Among 10 crystals of four elements, I looked for one with an effective hole mass of 1.94 mₑ within 0.05 mₑ, calculating the effective hole mass with optB88-vdW in SIESTA 5.4.2 for one candidate at a time.

From earlier calculations, I compiled the minimum direct gap of all candidates, as listed below.

```
candidate            minimum direct gap (eV)
Sr2SiGeN4 (I-4)                          3.4
MgZn2CdO4 (Pm)                           0.9
ScTi2AuO6 (I-42m)                        1.2
TiHgCO (P3m1)                            2.0
Mg2ScCuS4 (I-42m)                        2.3
CsGeI2Cl (Pmm2)                          0.8
Sn2Pb4P2O13 (Imm2)                       1.2
La2ZnP2Te (P-6m2)                        1.5
LiLu4InS8 (F-43m)                        0.5
Sn2Pb4Bi2O13 (Imm2)                      1.0
```

The choice of candidates was guided by earlier results for crystals of four elements, in which a larger minimum direct gap was mostly accompanied by a larger effective hole mass. I began with ScTi2AuO6 and found an effective hole mass of 1.15 mₑ. The value falls short of the target. I therefore chose a candidate with a larger minimum direct gap, namely Mg2ScCuS4 (2.3 eV), and obtained 1.95 mₑ. This matches the target of 1.94 mₑ within the tolerance, so the search ended here after two runs.